## Finding a crystal with a chosen band gap among crystals of space group Pmmm that contain fluorine

We have 10 crystals of space group Pmmm that contain fluorine. We want one with a band gap of 2.342 eV, give or take 0.200 eV. Each candidate is calculated in turn with PBE in GPAW 26.7.0.

The formation energy of every candidate is known from earlier calculations. Here they are.

| candidate | formation energy (eV/atom) |
|---|---|
| Mg3ZnF8 | -3.2064 |
| TiPb3F10 | -2.5510 |
| HfGe3F10 | -2.4012 |
| Ti2Pb2N3F3 | -1.3700 |
| Ba3HfF10 | -3.7418 |
| SnPb3F10 | -2.2790 |
| ZrTeO4F2 | -2.0015 |
| Mg3HgF8 | -2.9290 |
| Zr2Pb2N3F3 | -1.4857 |
| ZrPb3F10 | -2.7527 |

Earlier results on crystals of space group Pmmm that contain fluorine help here. Where the formation energy is higher, the band gap is mostly smaller. The next candidate is chosen on this basis.

We start with Zr2Pb2N3F3. The result is 0.000 eV. We are below the target. We pick a crystal with a lower formation energy. That is HfGe3F10, with -2.4012 eV/atom, and it gives 2.745 eV. Linear estimate from the last two results: formation energy about -2.2668 eV/atom. Closest remaining candidate SnPb3F10 (-2.2790 eV/atom) gives 2.299 eV. This crystal is the one sought. The search took three runs.